Which of 12 films with (11-20) faces has an electron affinity of 1.68 eV, within 0.10 eV? To answer this, candidates are calculated one after another with PBE in VASP.

For each candidate, the band gap was already available from earlier calculations:

| candidate | crystal structure | film | band gap (eV) |
|---|---|---|---|
| Sn2TeSe(11-20) | R-3m | 4.4 Å | 1.093 |
| Al2InP2N(11-20) | P3m1 | 7.5 Å | 1.158 |
| Cd2AsBr(11-20) | P3m1 | 6.7 Å | 1.111 |
| MgZn3SeS3(11-20) | R3m | 5.9 Å | 2.559 |
| AlAuO2(11-20) | P6_3/mmc | 4.4 Å | 0.894 |
| Al4GaP5(11-20) | R3m | 7.8 Å | 1.390 |
| Al4Sb2AsP(11-20) | R3m | 10.5 Å | 0.575 |
| LaLuO3(11-20) | P3m1 | 3.8 Å | 2.923 |
| Si2Sn(11-20) | P3m1 | 6.2 Å, H-capped | 1.476 |
| BN(11-20) | wurtzite | 3.8 Å | 2.175 |
| Sc2Al5N7(11-20) | – | 11 Å, Sc at the surface | 2.027 |
| Y2SeO2(11-20) | P-3m1 | 7.7 Å | 2.126 |

For films with (11-20) faces, earlier results show that a larger band gap mostly goes with a smaller electron affinity, and the choice of candidates followed this trend. The first candidate is AlAuO2(11-20), and its electron affinity comes out as 4.08 eV. Since the value is too high, the next candidate is MgZn3SeS3(11-20), with a larger band gap of 2.559 eV. Its result is 3.47 eV. Too high, so a crystal with a larger band gap is tried: LaLuO3(11-20), at 2.923 eV, which gives 1.65 eV. This crystal is therefore the one the search was looking for.